Our goal is a crystal with a Young's modulus of 241.6 GPa, within 7.0 GPa, chosen from 11 crystals that contain strontium. The calculations use SevenNet-l3i5 in SevenNet, and we run them for one candidate at a time. The table below lists the formation energy of each candidate, known from earlier calculations.

| candidate | formation energy (eV/atom) |
|---|---|
| SrTiGaIr (F-43m) | −0.087 |
| SrZrNi4P4 (C2/m) | −0.838 |
| BaSr2HfTi2O9 (P-3m1) | −3.196 |
| Sr2PdSe3 (Immm) | −1.379 |
| Sr6SiGeO2 (P4/mmm) | −1.358 |
| Sr2Sc2As2C (P-6m2) | −0.554 |
| Sr2NbAsO6 (P4/mmm) | −2.346 |
| SrHfI2 (P-3m1) | −0.550 |
| Sr3HfNb2O9 (P-3m1) | −2.932 |
| BaSrHfTiO6 (P4_2/mmc) | −3.226 |
| Sr2ZrHfO6 (Pmm2) | −3.279 |

Among crystals that contain strontium, a higher formation energy mostly goes together with a lower Young's modulus, as earlier results show. This gives us a useful hint for choosing the next candidate.

First we take Sr6SiGeO2, for which the Young's modulus is 58.2 GPa. Since the value is too low, a crystal with a lower formation energy is chosen next. This is BaSrHfTiO6, with −3.226 eV/atom, and it gives 243.8 GPa. We can stop here: this crystal meets the target of 241.6 GPa.